# Target ionisation energy within films with (001) faces

Target: an ionisation energy of 7.5 eV, within 0.1 eV, among 10 films with (001) faces. Calculations run one candidate at a time, with r2SCAN+D3(BJ) in the unnamed code.

Each candidate and its band gap, computed earlier:

```json
[
  {"candidate": "Sr5TeSe4(001)", "crystal structure": "I4/m", "film": "9.4 Å", "band gap (eV)": 2.63},
  {"candidate": "BaTiS4(001)", "crystal structure": "C2/c", "film": "8.3 Å", "band gap (eV)": 1.59},
  {"candidate": "SiO2(001)", "crystal structure": "rutile", "film": "8.0 Å", "band gap (eV)": 3.48},
  {"candidate": "Ca2PN3(001)", "crystal structure": "Cmce", "film": "5.6 Å", "band gap (eV)": 2.65},
  {"candidate": "Li9Bi2Sb(001)", "crystal structure": "Immm", "film": "14.0 Å", "band gap (eV)": 1.17},
  {"candidate": "ScN(001)", "crystal structure": "rock salt", "film": "6.8 Å", "band gap (eV)": 0.53},
  {"candidate": "Ag2SeO4(001)", "crystal structure": "Fddd", "film": "15.7 Å", "band gap (eV)": 1.06},
  {"candidate": "HfO2(001)", "crystal structure": "P2_1/c", "film": "10.5 Å", "band gap (eV)": 4.68},
  {"candidate": "CO2(001)", "crystal structure": "P4_12_12", "film": "12.7 Å", "band gap (eV)": 6.31},
  {"candidate": "SnO2(001)", "crystal structure": "rutile", "film": "9.7 Å", "band gap (eV)": 1.25}
]
```

Earlier results for films with (001) faces show that those with a larger band gap mostly have a higher ionisation energy. This guides the choice.

1. Starting with CO2(001): 9.4 eV.
2. That is too high, so the next candidate should have a smaller band gap: HfO2(001), with 4.68 eV, which gives 7.5 eV.

The search ends here, with this crystal as the answer.